Calculations with PBE0 in VASP are used to find the biaxial strain in the (001) plane at which Ga5As4P (I-4) has a minimum direct gap of 1.794 eV, within 0.020 eV. These calculations start from structures relaxed with another method, PBE. Runs are available only at the following settings: -1.5, -0.75, 0, +0.75 and +1.5 %.

At 0 %, the first run yields 1.927 eV.

The value is above the target, and the direction is not yet known. A second run is made at -0.75 %, giving 1.976 eV.

A straight line through the last two runs reaches the target at about +2.04 %. The nearest available setting is +1.5 %, which gives 1.675 eV.

The last two runs define a straight line that meets the target at about +0.61 %. The nearest possible setting, +0.75 %, yields 1.804 eV.

At +0.75 % the value is 1.804 eV, which meets the target. The search ends after four runs.